**Tuning the volume per atom of YTaGa3Ag3 (P-4m2) by biaxial strain in the (110) plane**

Task: find the biaxial strain in the (110) plane at which YTaGa3Ag3 (P-4m2) has a volume per atom of 17.97 Å³ (tolerance 0.01 Å³). Method: PBEsol, in GPAW. Only the settings 0, +0.5, +1 and +1.5 % are available for calculation.

Run 1 (0 %): 17.88 Å³. It is known that stretching a crystal usually gives it more volume. With the value too low, the search moves to +0.5 %, which gives 17.97 Å³. This is within the tolerance, and the search ends.